For MgAl2O4 (spinel), find the share of Al replaced by Ga that gives a Poisson's ratio of 0.2811, to within 0.0010. You compute each setting with r2SCAN in VASP 6.6.1. You can run the calculation only at 0, 25, 50, 75 and 100 %.

Run one uses 0 % and returns 0.2738. Since the first run sits at an end of the available range and falls short of the target, the search continues on the one side that is left. The next run uses 50 % and gives 0.2887. The last two runs, joined by a straight line, suggest about 24 %. The closest available choice is 25 %, and it yields 0.2808. This lies within the tolerance, so the search stops.